This section describes a search among 13 crystals that contain tantalum for one whose bulk modulus equals 69 GPa, within 7 GPa. Each candidate is calculated individually with PET-OMat-S in UPET 0.3.1. The table below lists the previously calculated formation energy for each of the candidates.

```
candidate   structure  formation energy (eV/atom)
Ta8Ni3Pt       I4_122                       −0.29
Zr3Ta3Sb2        Pmm2                       −0.20
Ta2AsP           Imm2                       −0.72
TaN         rock salt                       −0.89
TaNbSb2          Imm2                       −0.03
ZrTaNb2Si8       C222                       −0.52
Ta3NbPt2       Pmc2_1                       −0.33
TaNbW2         P4/mmm                       −0.05
Ta2SiGe        Pmc2_1                       −0.22
Zr2TaMoB8        Pmmm                       −0.74
MgTaHg6         P-6m2                        0.25
Ta2NbVN4         Pmm2                       −1.16
Ta3AlRu2       P4/mmm                       −0.25
```

In earlier results for crystals that contain tantalum, those with a higher formation energy have mostly shown a lower bulk modulus. The search makes use of this relation when selecting candidates. Ta3AlRu2 is taken as the first candidate. The calculated bulk modulus is 189 GPa. Since the result exceeds the target, the next candidate should have a higher formation energy. MgTaHg6, at 0.25 eV/atom, is selected and yields 65 GPa. The value agrees with the target of 69 GPa within the tolerance, so this crystal is the one being looked for.